Finding a crystal with a given density among crystals of space group Pmmm

This study searches among 13 crystals of space group Pmmm for one with a density of 3.03 g/cm³, to within 0.10 g/cm³, calculating candidates one by one with PBE in VASP 6.6.1.

For all candidates, the mean atomic mass is known in advance, as shown below.

| candidate | mean atomic mass (u) |
|---|---|
| PbB4 | 50.09 |
| Cs3H | 99.93 |
| Si3Ge | 39.22 |
| As | 74.92 |
| In2SiS | 72.45 |
| SnO3 | 41.68 |
| AuOs3 | 191.91 |
| InH3 | 29.46 |
| ZrH | 46.12 |
| TiPdSe2 | 78.06 |
| Si5C | 25.41 |
| ScAl5N6 | 21.99 |
| CdS | 72.23 |

In earlier results for crystals of space group Pmmm, candidates with a higher mean atomic mass have mostly had a higher density. This is used here to narrow the choice. Starting with SnO3, we obtain 4.97 g/cm³. Since the last result is too high, Si5C is chosen next for its lower mean atomic mass of 25.41 u. The calculation gives 2.93 g/cm³. This crystal is therefore the one that was looked for, and the search ends here.